Among 11 crystals that contain oxygen, a crystal with a density of 6.30 g/cm³, within 0.10 g/cm³, is sought. The candidates are calculated individually with PBE in GPAW.

The mean atomic mass of each candidate is already known and is listed below.

| candidate | mean atomic mass (u) |
|---|---|
| SrTi2PbO6 (I4mm) | 48.65 |
| Cu2GeO4 (I-42m) | 37.67 |
| Ba2ScTaO6 (P4/mmm) | 59.66 |
| Al3BiAs2O12 (C2) | 35.10 |
| CaFeO2 (P4/mmm) | 31.98 |
| V6Cu2CO (P4/mmm) | 46.08 |
| Y2ScAlO6 (P-6m2) | 34.57 |
| PbSb2O6 (P-31m) | 60.75 |
| ZrTeO4 (Cmmm) | 47.14 |
| Sr2NbVO6 (P4/mmm) | 41.51 |
| Ba2HfCrO6 (P4/mmm) | 60.11 |

In earlier results for crystals that contain oxygen, the mean atomic mass and the density mostly rise together, so that a higher mean atomic mass tends to accompany a higher density. This informs the choice of candidate. The search starts with Sr2NbVO6, and the result is 5.44 g/cm³. The result is too low, so a crystal with a higher mean atomic mass is taken next: SrTi2PbO6, with a mean atomic mass of 48.65 u. It gives 6.25 g/cm³. This is the crystal that was sought, and the search ends here.